Selecting from crystals that contain titanium by density of states near the Fermi level

The task: find which of 10 crystals that contain titanium reaches a density of states near the Fermi level of 0.65 states/eV per atom, within 0.03 states/eV per atom, calculating one candidate at a time with PBEsol in FLEUR. Before these calculations, all structures had been relaxed with LDA.

For all candidates the mean atomic mass is known beforehand:

| candidate | structure | mean atomic mass (u) |
|---|---|---|
| TiFeRhRe | P4mm | 98 |
| TiFeNiRe | P4mm | 87 |
| Ti2InAg | P4mm | 80 |
| TiSi2 | Fddd | 35 |
| Zr6TiTe2 | P-62m | 94 |
| ZrTi3Si4 | Pmm2 | 43 |
| TiSi | Cmmm | 38 |
| TiVGe2 | P-6m2 | 61 |
| TiFeCoRe | P4mm | 87 |
| Ti3Ga3In2 | P-6m2 | 73 |

For crystals that contain titanium, earlier results link a higher mean atomic mass to a higher density of states near the Fermi level in most cases, which guides the choice of candidate. Calculated first, Zr6TiTe2 gives 0.77 states/eV per atom. This is above the target. A candidate with a lower mean atomic mass should help, and TiFeNiRe has one, at 87 u. Its result is 1.18 states/eV per atom. The step to TiFeNiRe went away from the target despite the rule of thumb. Since the mean atomic mass is not all that counts, the search goes on. To bring the value down, we move to TiSi, whose mean atomic mass of 38 u is lower. Its result is 0.55 states/eV per atom. By a straight line through the last two points, the target lies at a mean atomic mass near 46 u. The closest candidate left, ZrTi3Si4 at 43 u, yields 0.45 states/eV per atom. Moving to ZrTi3Si4 took the result away from the target, so the mean atomic mass is only a rough guide. The search goes on. Since the value is too low, the next crystal needs a higher mean atomic mass. TiVGe2 has a mean atomic mass of 61 u. Its calculated value is 0.64 states/eV per atom. The search therefore ends here with the crystal sought.